Problem: at which biaxial strain in the (10-10) plane does the minimum direct gap of GaAlN2 (P3m1) reach 3.630 eV, within 0.010 eV? We answer this with calculations using HSE06@PBE in GPAW. All crystal structures had been optimized with PBEsol before the calculations. Only the settings 0, +0.5, +1 and +1.5 % are available for the calculations.

Step 1: run at 0 %. The value is 3.925 eV. The first setting lies at the end of the range. Its value is too high. So the search continues on the one side that is left, with +1 %. This gives 3.733 eV. From the last two points, a straight line predicts the target at roughly +1.54 %. We choose +1.5 %, which is closest. The result is 3.636 eV. The value matches the target within the tolerance. The search is complete after three runs.